### Finding the strain along [001] under uniaxial stress that sets the volume per atom of Ge2Se3S (C2)

We seek the strain along [001] under uniaxial stress that brings the volume per atom of Ge2Se3S (C2) to 28.165 Å³. The tolerance is 0.030 Å³. Calculations use PBE in CP2K. Calculations are available only at -1.6, -0.8, 0, +0.8 and +1.6 %.

A first run at +0.8 % yields 28.610 Å³. So far the value is too high. The next setting is −0.8 %, chosen because stretching a crystal usually gives it more volume. It gives 28.300 Å³. The last two runs suggest, by a straight line, about −1.50 %. The closest setting we can use is −1.6 %. It yields 28.145 Å³. This value is close enough to 28.165 Å³. The search is complete after three runs.